Searching over the strain along [0001] under uniaxial stress for a target minimum direct gap in ScInN2 (R-3m)

This section shows how the strain along [0001] under uniaxial stress needed for a minimum direct gap of 2.205 eV in ScInN2 (R-3m) can be found by calculation. We accept a deviation of 0.009 eV and use PBEsol in VASP. The geometry of each crystal was fixed in advance by a relaxation with PBE. In the present case, a calculation can be run at -0.75, 0, +0.75 and +1.5 % only.

A first calculation is made at 0 %. The result is 2.271 eV.

This is too high. Since a single run does not tell us in which direction to go, we make a second run at +0.75 %, which gives 2.201 eV. This is within the tolerance of the target, so the search ends here after two runs.